We search among 16 crystals of space group C2/m that contain molybdenum for one with a density of states near the Fermi level of 0.642 states/eV per atom within 0.030 states/eV per atom, computing one candidate after the other with PBE in VASP.

From earlier calculations we already know the volume per atom of every candidate. The table collects these values.

```
candidate	volume per atom (Å³)
Nb2Mo3	16.59
NbMoAs4	16.61
NbW2Mo2	16.34
FeMoB8	7.96
Ta3Mo4	16.73
W7Mo	16.12
ZrHf2MoC4	12.02
W4Mo	16.10
Nb2Mo4N3	12.74
Nb3Mo4	16.68
TiNbMo2	16.38
VPt4Mo	15.04
HfWMo2N4	10.57
Zr2V2WMo	17.55
Zr2TaMoC4	11.81
ZrTi2MoGe4	18.01
```

We let earlier results guide the choice: for crystals of space group C2/m that contain molybdenum, the density of states near the Fermi level is mostly higher where the volume per atom is larger. We start with HfWMo2N4, which gives 0.366 states/eV per atom. The result falls short of the target. Next comes Nb2Mo4N3, whose volume per atom is larger at 12.74 Å³, and it yields 0.629 states/eV per atom. With this the target 0.642 states/eV per atom is reached, and this crystal is our answer. The search uses two runs.